The task is to find the pressure at which NiPdSiGe (Pm) has a volume per atom of 13.20 Å³, to within 0.03 Å³. The volume per atom is calculated with PBEsol in VASP. Only the settings 0, 3, 6 and 9 GPa are available for the runs, so the answer has to be one of these.

At 3 GPa, the first calculation gives 13.61 Å³. The value so far is too high. Since pressure lowers the volume per atom, the next setting to try is 9 GPa, which gives 13.18 Å³. No more runs are needed, since this result is within the tolerance of the target.